The mean nearest-neighbour distance of Co4NiRh2 (Imm2) as a function of biaxial strain in the (100) plane

We look for the biaxial strain in the (100) plane at which the mean nearest-neighbour distance of Co4NiRh2 (Imm2) reaches 2.4281 Å, within 0.0030 Å, using PET-OMat-S in UPET. We can run at -2.4, -1.6, -0.8 and 0 % only.

A first run at 0 % returns 2.4632 Å.
So far the result is too high. Given that stretching a crystal usually moves its atoms apart, -0.8 % is the natural next step, and it gives 2.4448 Å.
The linear estimate from the last two runs is about -1.53 %. At -1.6 %, the nearest setting available, the result is 2.4260 Å.
Since this falls within the tolerance, no further run is needed.

Each of the runs just described is listed below, in the order in which it was made.

\begin{tabular}{lr}
\hline
strain (\%) & mean nearest-neighbour distance (Å) \\
\hline
0 & 2.4632 \\
-0.8 & 2.4448 \\
-1.6 & 2.4260 \\
\hline
\end{tabular}